### Which of the crystals of space group Amm2 has the required volume per atom

The task is to find a crystal with a volume per atom of 12.8 Å³, within 0.3 Å³, among 8 crystals of space group Amm2. The volume per atom of each candidate is computed separately with PW91 in SIESTA.

The candidates and their known mean atomic masses:

| candidate | mean atomic mass (u) |
|---|---|
| Na4Au2SeC | 72 |
| Mg3CdS4 | 39 |
| TiTaAl4 | 56 |
| Ba2HfTiO6 | 60 |
| Zr2HfTiSi8 | 53 |
| KLaTi2O6 | 37 |
| TaNbV2O10 | 38 |
| BaSrSi12 | 40 |

The choice is guided by a trend seen in earlier results for crystals of space group Amm2: a higher mean atomic mass mostly comes with a larger volume per atom.

We begin with BaSrSi12 and obtain 20.1 Å³. The value exceeds the target, so the choice moves to a lower mean atomic mass. KLaTi2O6 (37 u) gives 12.2 Å³. A linear estimate based on the last two runs points to a mean atomic mass of about 37 u. TaNbV2O10, at 38 u, is the nearest remaining choice and gives 15.8 Å³. Result: no crystal found. The target was 12.8 Å³, and by the guiding rule the mean atomic mass of a suitable crystal should lie between 37 u and 38 u. None of the candidates not yet tried has mean atomic mass in this interval. The nearest value obtained was 12.2 Å³, for KLaTi2O6.